Our question concerns AlB5N6 (P-62m): for which strain along [1-100] under uniaxial stress is its mean nearest-neighbour distance equal to 1.4635 Å, within a tolerance of 0.0020 Å? We answer it by calculation, using UPET with PET-OMat-S+D3(BJ). In the present case, a calculation can be run at -4.5, -3, -1.5 and 0 % only.

A first calculation is made at -1.5 %. The result is 1.4758 Å.

The value so far is too high. We know that stretching a crystal usually moves its atoms apart, so the next setting to try is -3 %. It gives 1.4649 Å.

This lies within the tolerance, and we stop the search at this point.